The search seeks, among 9 crystals that contain iron, one with a net spin moment per atom of 0.56 μB to within 0.05 μB, calculating each candidate in turn with PBEsol in GPAW 26.7.0. The density of states near the Fermi level of each candidate, known from earlier calculations, is listed below.

```
candidate    structure  DOS within 0.2 eV of the Fermi level (states/eV per atom)
MnFe         CsCl type                                                      1.095
MnFe2Ni3        P4/mmm                                                      1.016
TaFeSn2O6        Fm-3m                                                      0.144
Ca2FeCl2O2      I4/mmm                                                      0.251
Fe5Ni3              C2                                                      0.847
Fe3Cu3Sb2        P-4m2                                                      0.757
Fe5Co2NiPd2       Amm2                                                      0.830
Fe2CoPt2Ir3       Pmm2                                                      1.072
YNbFe4           F-43m                                                      0.845
```

In earlier results for crystals that contain iron, those with a higher density of states near the Fermi level mostly showed a larger net spin moment per atom. Candidates are chosen with this in mind.

The first candidate, Ca2FeCl2O2, gives a net spin moment per atom of 0.46 μB.

To raise the result, Fe5Co2NiPd2, with a higher density of states near the Fermi level of 0.830 states/eV per atom, is calculated next: 1.86 μB.

The value is too high. Fe3Cu3Sb2 is calculated next, because its density of states near the Fermi level of 0.757 states/eV per atom is lower. The result is 0.85 μB.

The results so far and the search rule place the sought crystal at a density of states near the Fermi level between 0.251 states/eV per atom and 0.757 states/eV per atom, but none of the remaining candidates falls in this range. The closest result, 0.46 μB, was obtained for Ca2FeCl2O2.